The question for GeS (R3m) is at which share of S replaced by Se its longitudinal speed of sound reaches 3.7 km/s, within 0.1 km/s. We answer it with rVV10 calculations in the unnamed code. We can run the calculation at 0, 25, 50 and 100 %, but not at settings between these values.

The search begins at 50 %, with a result of 3.9 km/s. That is too high, and one run does not tell us which way to go, so we made a second run at 25 %. It gives 4.0 km/s. From a linear estimate through the last two points, the target lies near 100 %. We ran the closest available setting, 100 %, and obtained 3.6 km/s. The value is within the tolerance, and we stopped the search at this point, after three runs in total.